This brief searches 9 crystals of space group P-3m1 that contain tellurium for one whose lattice parameter a is 4.35 Å, to within 0.02 Å. Each candidate is calculated in turn with r2SCAN+rVV10, using VASP 6.6.1.

Each candidate is listed here with its mean atomic mass, which needs no new calculation.

```
candidate,mean atomic mass (u)
GeSb4Te6S,113.1
Ga2Ge2Te5,102.5
ZnCdTe2,108.2
GeBi4Te7,150.1
Pb3Te2Se,159.3
Ga2Sn2Te5,112.8
GaInTeSe,97.8
Ga2Pb2Te5,132.4
WMoTeSe3,107.4
```

Earlier results for crystals of space group P-3m1 that contain tellurium show that those with a higher mean atomic mass mostly have a larger lattice parameter a. This guides the choice of candidates.

For Pb3Te2Se, the first candidate, the calculated lattice parameter a is 4.51 Å. To bring the value down, the search moves to a lower mean atomic mass. With 150.1 u, GeBi4Te7 is chosen, and it gives 4.36 Å. That matches the target of 4.35 Å, so this is the crystal that was sought.